# The band gap of ZnSnSe2 (single layer) as a function of the biaxial strain in its plane

In this section I look for the biaxial strain in its plane that brings the band gap of ZnSnSe2 (single layer) to 1.827 eV, within 0.030 eV, with calculations done in GPAW 26.7.0 at the HSE06@PBE level. These calculations start from crystal structures which had been relaxed with r2SCAN beforehand. Only the settings 0, +1.2, +2.4 and +3.6 % were available for the runs.

A first run was made at 0 % and gave 2.031 eV. Run one used an end setting and came out too high. That leaves settings on one side only. Next is +2.4 %, which gives 1.639 eV. From a linear estimate based on the last two runs, the target should be reached at about +1.2 %. Running at the nearest available setting, +1.2 %, gives 1.838 eV. This value is sufficiently close to the target, and so no further runs were needed.

The table below lists all of the runs described above, in the order in which they were carried out.

```
strain (%),band gap (eV)
0,2.031
2.4,1.639
1.2,1.838
```